## Which of the crystals of three elements has the wanted minimum direct gap

Which of 11 crystals of three elements has a minimum direct gap of 1.050 eV, within 0.100 eV? The minimum direct gap is calculated with r2SCAN+D4 in VASP, one candidate at a time. Before these calculations, the structures had been relaxed with LDA. The mean atomic mass of every candidate is already known and is listed below.

```
candidate  structure  mean atomic mass (u)
Li2ICl          R-3m                    44
MgZnO2            Cm                    30
AlBN2           P3m1                    16
Cu3AgO2         Cmce                    55
Ag2ICl          R-3m                    95
K2SeO         P6_3mc                    43
MgZnO2          R-3m                    30
GaInS3            Cm                    56
MgZnO2          P3m1                    30
InAlN2            Cm                    42
InAlN2          P3m1                    42
```

Earlier results for crystals of three elements show that those with a higher mean atomic mass mostly have a smaller minimum direct gap. This guides the choice.

1. The search starts with MgZnO2 (P3m1), which gives 2.388 eV.
2. The result is above the target. We therefore turn to a crystal with a higher mean atomic mass, namely Li2ICl (44 u), and obtain 4.101 eV.
3. The result for Li2ICl moved away from the target, against the rule of thumb, so the mean atomic mass is not all that counts. The search continues. Since the value is too high, we choose Ag2ICl, whose mean atomic mass is higher, at 95 u. Its result is 1.022 eV.

The search is therefore complete after three runs, and this crystal is the answer.